The aim is to find, among 10 crystals of space group Im-3m, one with a density of 7.8 g/cm³, within 0.2 g/cm³. Candidates are calculated one after another with PBE in the unnamed code. The mean atomic mass is already known for every candidate:

| candidate | mean atomic mass (u) |
|---|---|
| WMo3O12 | 41.5 |
| Ti4Co7Ge6 | 61.2 |
| Sc4AlCu3 | 49.7 |
| Au7Mo | 184.3 |
| Al3Ru4Ge | 69.7 |
| Li4Mg3Bi | 38.7 |
| Y3ScHg4 | 139.3 |
| Zr4Co7Ge6 | 71.4 |
| Hf4Co7Ge6 | 91.9 |
| Y3ScRh4 | 90.4 |

In crystals of space group Im-3m, as earlier results show, the density mostly rises with the mean atomic mass: a higher mean atomic mass goes with a higher density. This guides the search.

The first calculation, for Al3Ru4Ge, gives 8.5 g/cm³. Too high. The search moves to a lower mean atomic mass and takes Ti4Co7Ge6 (61.2 u). Its result is 7.7 g/cm³. Ti4Co7Ge6 gives 7.7 g/cm³, which meets the target. The search needed two runs.